Finding the biaxial strain in the (10-10) plane that gives SiC (wurtzite) a chosen electronic permittivity

The electronic permittivity of SiC (wurtzite) should come to 7.088, within 0.008. The question is which biaxial strain in the (10-10) plane achieves this. Runs with PBEsol in VASP are used to find out. The search is limited to -1.5, -0.75, 0, +0.75 and +1.5 %. Runs cannot be made at any other setting.

First run: at 0 %, the value is 7.156.

The value is above the target. One run does not show which way to go. So a second run is made at +1.5 %, giving 7.243.

The last two runs define a straight line. It meets the target near -1.17 %. The run is made at -1.5 %, the nearest setting, and gives 7.090.

This is within the tolerance. The search ends.